### Tuning the minimum direct gap of BN (Fmm2) through the biaxial strain in the (010) plane

To find the biaxial strain in the (010) plane at which BN (Fmm2) attains a minimum direct gap of 3.984 eV, within 0.020 eV, we performed a series of GFN1-xTB calculations with tblite. Since runs are possible only at -3, -1.5, 0, +1.5 and +3 %, the answer is restricted to these values.

At +1.5 %, the initial run gives 3.739 eV.

Being too low, this result called for a second run to establish the direction of change. At -1.5 %, we obtain 3.973 eV. This is close enough to the target of 3.984 eV to fall within the tolerance, which ended the search.